Which pressure gives BaZrPb2Se7 (Imma) a density of 6.37 g/cm³, to within 0.03 g/cm³? We find out by calculating with PBEsol in GPAW 26.7.0. We can only run calculations at 0, 1.5, 3 and 4.5 GPa, so those are the settings we have to work with.

We begin with 0 GPa, which gives 5.98 g/cm³.

Right now we are too low. Here the physics helps: pressure raises the density. That points us to 1.5 GPa, which gives 6.20 g/cm³.

If we draw a straight line through the last two points, it reaches the target near 2.7 GPa. We run the closest available setting, 3 GPa, and get 6.39 g/cm³.

We are within the tolerance now, so we can stop. In total it takes three runs.

This table collects the runs described above, in the order we did them.

| pressure (GPa) | density (g/cm³) |
|---|---|
| 0 | 5.98 |
| 1.5 | 6.20 |
| 3 | 6.39 |